## Finding the pressure that gives NbMoN2 (P-6m2) a target mean nearest-neighbour distance

Runs with MACE-MPA-0 in MACE 0.3.16 are used to find the pressure at which the mean nearest-neighbour distance of NbMoN2 (P-6m2) equals 2.1688 Å within 0.0008 Å. Calculations are available only at the following settings: 0, 2.5, 5, 7.5 and 10 GPa.

Starting at 5 GPa, the run gives 2.1763 Å. The value so far is too high. Since pressure usually brings the atoms closer together, the next run moves to 7.5 GPa, which gives 2.1725 Å. Drawing a straight line through the last two results puts the target near 9.9 GPa. At the nearest setting, 10 GPa, the result is 2.1689 Å. This lies within the tolerance of the target, so the search ends after three runs.